## Finding the pressure at which ZrB2 (P6/mmm) reaches a given density

The problem is to find the pressure at which the density of ZrB2 (P6/mmm) reaches 6.09 g/cm³, within 0.01 g/cm³. Calculations with PET-MAD-S 1.6 in UPET 0.3.1 are used to answer it. Calculations are available only at the following settings: 0, 2.5, 5 and 10 GPa.

The calculation at 2.5 GPa, our starting point, gives 6.17 g/cm³.

As the value found so far is too high and pressure raises the density, the search continues with 0 GPa. The result at this setting is 6.09 g/cm³.

With 6.09 g/cm³ at 0 GPa, the target is met. The search required two runs.